Which biaxial strain in the (001) plane gives BN (zinc blende) a maximum zone-centre phonon frequency without LO shift of 1071 cm⁻¹, within 4 cm⁻¹? Runs with PBE in Quantum ESPRESSO settle it. Runs can be done only at -2.4, -1.6, -0.8 and 0 %.

The run at 0 % comes first and returns 1026 cm⁻¹. With the starting setting at one end of the range giving too low a value, all remaining candidates lie on one side. Running −1.6 % gives 1063 cm⁻¹. The target is still not reached after a step in the right direction, so the next run is at −2.4 %: 1081 cm⁻¹. Result: no suitable setting. The target 1071 cm⁻¹ falls between the results of the adjacent settings −2.4 % and −1.6 %, both outside the tolerance. Best is −1.6 %, with 1063 cm⁻¹, and a linear estimate gives about −1.96 %.